It was to be found which of 14 crystals of space group C222 that contain phosphorus reaches a Young's modulus of 82 GPa, within 2 GPa. For this, the candidates were calculated one at a time with PET-OMAD-S, using UPET 0.3.1.

Listed below is the volume per atom of each candidate, taken from earlier calculations.

| candidate | volume per atom (Å³) |
|---|---|
| In4Cu2AsPSe4 | 24.966 |
| Sc4Cu2AsPSe4 | 24.409 |
| AlIn4BBi4P2 | 29.261 |
| Ga6SbAsP4 | 21.767 |
| AlGa2In3P6 | 22.704 |
| Al6SbAsP4 | 22.118 |
| Al4GaInP6 | 21.140 |
| Ga6AsP5 | 20.507 |
| In6SbAsP4 | 27.249 |
| ZnCd3P8 | 20.787 |
| Al6AsP5 | 20.838 |
| Ga4Cu2AsPSe4 | 21.421 |
| Zn3CdP8 | 18.899 |
| In3SbP2 | 28.175 |

Earlier results for crystals of space group C222 that contain phosphorus show that those with a larger volume per atom mostly have a lower Young's modulus, and this was used to guide the choice of candidates. The first calculation was done for Sc4Cu2AsPSe4 and gave a Young's modulus of 23 GPa. Too low a result was obtained, and the next candidate, Zn3CdP8, was picked for its smaller volume per atom of 18.899 Å³. Its result is 83 GPa. The target of 82 GPa is met within the tolerance, so this crystal is the one that was sought.